The question addressed here is the strain along [010] under uniaxial stress needed for the minimum direct gap of ZrHf3SeS7 (Cm) to reach 0.813 eV within 0.009 eV. It is answered by PBE+D3(BJ) calculations run in VASP 6.6.1. Calculations are available only at -2.4, -1.2, 0, +1.2 and +2.4 %.

Beginning at 0 %, the calculation returns 0.677 eV. The result lies below the target. To find out which way to move, a second run is made at +1.2 %, giving 0.819 eV. This satisfies the tolerance around the target 0.813 eV, and the search concludes after two runs.